The task is to find which of 10 films that contain magnesium has an ionisation energy of 5.37 eV, within 0.10 eV. For this, the ionisation energy of one candidate after another is calculated with LDA, using SIESTA. A different method, PBEsol, had been used to relax the crystal structures before these calculations were made.

For each candidate, the band gap has been calculated before. The values are as follows.

| candidate | crystal structure | film | band gap (eV) |
|---|---|---|---|
| MgZn3O4(010) | Cm | 6.5 Å | 1.98 |
| Sr2MgWO6(100) | I4/m | 8.3 Å | 1.68 |
| MgF2(110) | rutile | 9.8 Å | 5.66 |
| Mg2Zn3CdO6(10-10) | P31m | 5.0 Å | 1.93 |
| MgTa2O6(001) | P4_2/mnm | 13.8 Å | 2.54 |
| MgGeN2(100) | Pna2_1 | 11.0 Å | 1.38 |
| Mg3BeSi2(111) | – | 15 Å, Be at the surface | 0.24 |
| Mg3ClF5(110) | – | 10 Å, Cl at the surface | 2.47 |
| MgCdF4(100) | Cmmm | 7.0 Å | 3.66 |
| MgGeO3(0001) | R-3 | 18.3 Å | 3.73 |

The choice of candidates can be guided by earlier results for films that contain magnesium. In those, the ionisation energy was mostly higher when the band gap was larger.

The calculation is first made for Mg3BeSi2(111), giving 4.90 eV.

A larger band gap should bring the value up, so MgGeN2(100) is chosen, with 1.38 eV. Its result is 4.93 eV.

The result lies below the target. For this reason Mg2Zn3CdO6(10-10) is taken next, as its band gap is larger (1.93 eV). A value of 5.84 eV is obtained.

If a straight line is drawn through the last two results, the target is expected at a band gap of about 1.65 eV. The closest candidate left is Sr2MgWO6(100) (1.68 eV), for which 5.36 eV is obtained.

Since the result is close enough to the target, 5.37 eV, this crystal is taken as the answer.